### Finding the biaxial strain in the (010) plane at which AlGaO3 (Cm) reaches a target minimum direct gap

The aim of this part is to find the biaxial strain in the (010) plane at which the minimum direct gap of AlGaO3 (Cm) reaches 3.145 eV, to within 0.010 eV, using LDA calculations in SIESTA. All calculations were done on structures that had previously been relaxed with PBE. Only the settings -3, -2, -1 and 0 % were available for the runs.

The first run, at 0 %, gives 2.951 eV.

A value below the target was obtained in the first run, which used a setting at one end of the range. The search is therefore continued on the one remaining side, with -2 %. The result is 3.138 eV.

This is close enough to the target of 3.145 eV, so the search ended after two runs.